# LaNbAlPbO6 (F-43m): finding the right biaxial strain in the (001) plane for a target mean nearest-neighbour distance

Task: tune the biaxial strain in the (001) plane until LaNbAlPbO6 (F-43m) has a mean nearest-neighbour distance of 2.0456 Å, within 0.0030 Å. All runs are r2SCAN in the unnamed code. The available settings are limited to -4.5, -3, -1.5 and 0 %, and the answer must be sought among these.

First run at 0 %: 2.0877 Å. With the value too high and knowing that stretching a crystal usually moves its atoms apart, we step over to −3 %. That run gives 2.0474 Å. That matches 2.0456 Å within the tolerance. Search finished.